The task: among 9 crystals with the antifluorite structure, find one whose Fermi velocity is 6.91 ×10⁵ m/s, within 0.20 ×10⁵ m/s. We run MS2 in GPAW 26.7.0 for one crystal at a time. First, the mean nearest-neighbour distance of every candidate. Earlier calculations give these values:

| candidate | mean nearest-neighbour distance (Å) |
|---|---|
| Cu2C | 2.1350 |
| Rh2As | 2.4622 |
| Al2Au | 2.6046 |
| In2Cu | 2.6984 |
| Ga2Au | 2.6307 |
| Al2Cu | 2.4844 |
| In2Au | 2.8148 |
| Rh2P | 2.3876 |
| Sn2C | 2.7068 |

Earlier results for crystals with the antifluorite structure link the two properties: a larger mean nearest-neighbour distance mostly comes with a higher Fermi velocity. This holds for crystals with the antifluorite structure, and we use it to guide the choice.

We start with Rh2P. The result is 9.02 ×10⁵ m/s.

Too high. The next candidate should have a smaller mean nearest-neighbour distance. We choose Cu2C, whose mean nearest-neighbour distance is 2.1350 Å, and get 6.81 ×10⁵ m/s.

That is close enough to 6.91 ×10⁵ m/s. This crystal is the one we wanted.